### Search over pressure for a target mean nearest-neighbour distance in Cu2O (Pn-3m)

At which pressure does the mean nearest-neighbour distance of Cu2O (Pn-3m) come to 1.797 Å, within 0.003 Å? Calculations with r2SCAN in VASP 6.6.1 give the answer. Results can be looked up for the settings 0, 5, 10, 15 and 20 GPa, but not for any intermediate setting.

At 0 GPa, the first run gives 1.844 Å.
Given that the value is too high and that pressure usually brings the atoms closer together, the appropriate next setting is 5 GPa. It yields 1.822 Å.
Drawing a straight line through the last two results, we expect the target at about 10.7 GPa. The run at 10 GPa, the nearest setting we can use, gives 1.803 Å.
That moved in the right direction but fell short, so we go on to 15 GPa and get 1.786 Å.
No setting reaches the target. The neighbouring settings 10 GPa and 15 GPa give results on either side of 1.797 Å, but neither is within the tolerance. The closer one is 10 GPa, with 1.803 Å. A straight line between the two results reaches 1.797 Å at about 11.8 GPa.